Selecting from crystals of space group P2_1/m a crystal of given band gap

Which of 11 crystals of space group P2_1/m attains a band gap of 1.63 eV, within a tolerance of 0.10 eV? Candidates are calculated in turn, at the HSE06@PBE level in GPAW 26.7.0. All structures had been relaxed beforehand at the r2SCAN+D3(BJ) level.

For each candidate, the mean atomic mass is available beforehand, as shown below.

```
candidate	mean atomic mass (u)
Ga3InSe4	79.98
WMoSe3S	91.46
Sb4Se3S3	82.01
BiSbTe3	142.71
SbPO4	36.12
SbAsO4	43.45
SnSeS	76.58
HfS3	68.67
W2SeS3	90.47
Sn2SeS3	68.76
H6C6Br3N	20.74
```

The choice is guided by earlier results for crystals of space group P2_1/m, in which the band gap is mostly smaller where the mean atomic mass is higher. For W2SeS3, the first crystal calculated, the band gap is 1.41 eV. As the result falls short of the target, the next candidate should have a lower mean atomic mass. Sb4Se3S3, with 82.01 u, yields 1.32 eV. That Sb4Se3S3 moves the result away from the target indicates that the mean atomic mass is only a partial guide. The search is continued. The next candidate, SnSeS, has a lower mean atomic mass, namely 76.58 u, since the last result was too low. Its value is 1.41 eV. Being too low, the result points towards a lower mean atomic mass. The choice falls on Sn2SeS3 (68.76 u), which gives 1.64 eV. This crystal therefore meets the requirement, and the search is complete.